Which pressure gives TiMoS4 (P-6m2) a lattice parameter a of 3.18 Å? A deviation of up to 0.01 Å is accepted. The lattice parameter a is calculated with PBE+D3(BJ) in GPAW 26.7.0. Runs are possible only at 0, 2, 4 and 6 GPa.

At 2 GPa, the result is 3.20 Å. So far the result is too high. We know that pressure usually shortens the lattice parameters. That points to 6 GPa, which gives 3.16 Å. By a linear estimate, the target lies at about 4.0 GPa. The closest available setting is 4 GPa, and it gives 3.18 Å. This meets the target, 3.18 Å, within the tolerance. The search took three runs.